**Finding the biaxial strain in the (0001) plane that gives NbTeSe (P3m1) a target volume per atom**

Calculations with PBE+D3(BJ) in VASP are used to find out at which biaxial strain in the (0001) plane the volume per atom of NbTeSe (P3m1) equals 22.016 Å³, to within 0.050 Å³. Only the settings -3.6, -2.4, -1.2 and 0 % can be computed.

A first run is made at 0 %. It gives 22.952 Å³. So far the value is too high. It is known that stretching a crystal usually gives it more volume, and this points to −2.4 % as the next setting. The run there returns 22.193 Å³. The last step helped without going far enough, so the search goes on to −3.6 %. There the result is 22.032 Å³. This result is within the tolerance, so the search ends here.